Among 14 sheets that contain tungsten, we look for an effective electron mass of 0.31 mₑ within 0.01 mₑ, computing each candidate with r2SCAN in VASP.

For each candidate, the band gap is known from earlier calculations. The table lists these values.

| candidate | band gap (eV) |
|---|---|
| W3MoTe2Se6 | 1.4 |
| W3MoSe6S2 | 1.6 |
| W2MoTeSe2S3 | 1.6 |
| WMo3Se6S2 | 1.6 |
| W2MoTe3Se2S | 1.3 |
| W2TeSe3 | 1.5 |
| WMo3Te2Se6 | 1.4 |
| W2MoTe2Se2S2 | 1.5 |
| WMoTe2Se2 | 1.4 |
| W2MoSe2S4 | 1.7 |
| W2SeS3 | 1.8 |
| W2MoTe4Se2 | 1.2 |
| WMo3Se2S6 | 1.7 |
| W3MoSe2S6 | 1.8 |

Among sheets that contain tungsten, a larger band gap has mostly gone together with a smaller effective electron mass in earlier results, and the search makes use of this. The first candidate is WMo3Te2Se6, and its effective electron mass comes out as 0.50 mₑ. To lower the result, we pick W2SeS3, whose band gap is larger at 1.8 eV. The calculation gives 0.31 mₑ. With its value inside the tolerance around the target of 0.31 mₑ, this crystal completes the search after two runs.